### Worked example: searching crystals that contain caesium for a given longitudinal speed of sound

Among 13 crystals that contain caesium, we search for one with a longitudinal speed of sound of 3.583 km/s within 0.060 km/s, calculating each candidate separately with PBEsol in VASP.

Here are the candidates together with their volume per atom, taken from earlier calculations.

```
candidate               volume per atom (Å³)
Cs2IBrO6 (Cm)                         19.595
CsSrBr2Cl (Pm)                        39.452
Cs2AgAsCl6 (Fm-3m)                    27.242
Cs3RbBr4 (Pm-3m)                      45.262
Cs2TiAg2Se4 (P4_2/mcm)                29.301
Cs2SnBr5Cl (I4mm)                     34.455
Cs2NaBiCl6 (Fm-3m)                    31.492
CsLiO (Cmcm)                          25.289
CsAu3O2 (P-3m1)                       25.406
CsLuC2O6 (C2/c)                       15.076
Cs2IBr (Heusler)                      42.438
Cs2NaInF6 (Fm-3m)                     17.453
CsRbNa2Be2F8 (P3)                     17.040
```

Since earlier results for crystals that contain caesium show that a larger volume per atom mostly comes with a lower longitudinal speed of sound, the volume per atom serves as a guide.

For CsAu3O2, the first candidate, the result is 1.464 km/s. To bring the value up, the next candidate has a smaller volume per atom: CsRbNa2Be2F8 (17.040 Å³). It returns 3.537 km/s. With this crystal the search ends after two runs.